Task: find which of 12 crystals with the half-Heusler structure has a transverse speed of sound of 2.93 km/s, within 0.03 km/s. The transverse speed of sound is calculated for one candidate at a time with PBEsol in Quantum ESPRESSO 7.5. The candidates and their mean nearest-neighbour distances, as obtained in earlier calculations, are listed here.

\begin{tabular}{lr}
\hline
candidate & mean nearest-neighbour distance (Å) \\
\hline
ScPtSb & 2.731 \\
TiPdSi & 2.516 \\
TaFeSb & 2.548 \\
LiMgAs & 2.665 \\
YPtSb & 2.825 \\
ZrRuTe & 2.708 \\
NbRuSb & 2.651 \\
LaPtSb & 2.928 \\
TiNiSn & 2.542 \\
TaGaPt & 2.595 \\
HfNiGe & 2.513 \\
ScRhS & 2.533 \\
\hline
\end{tabular}

Earlier results for crystals with the half-Heusler structure show that those with a larger mean nearest-neighbour distance mostly have a lower transverse speed of sound. This guides the choice of candidates. The search begins with LaPtSb, for which the result is 1.85 km/s. This is too low, so a crystal with a smaller mean nearest-neighbour distance is next: TaGaPt, with 2.595 Å. It gives 2.34 km/s. Since the result is below target, HfNiGe is chosen for its smaller mean nearest-neighbour distance of 2.513 Å. It gives 2.91 km/s. The value agrees with 2.93 km/s within tolerance, which identifies this crystal as the one being searched for.